Using r2SCAN in the unnamed code, I searched for the pressure that brings the density of AlFeO3 (R32) to 4.76 g/cm³, within 0.01 g/cm³. The settings are limited to 0, 2, 4 and 6 GPa, so any run has to use one of them.

At 0 GPa, the first run gave 4.68 g/cm³. The current value is too low. Pressure raises the density, so I chose 4 GPa as the next setting. It gave 4.76 g/cm³. Since this lies within the tolerance, no further runs were needed. The search took two runs in total.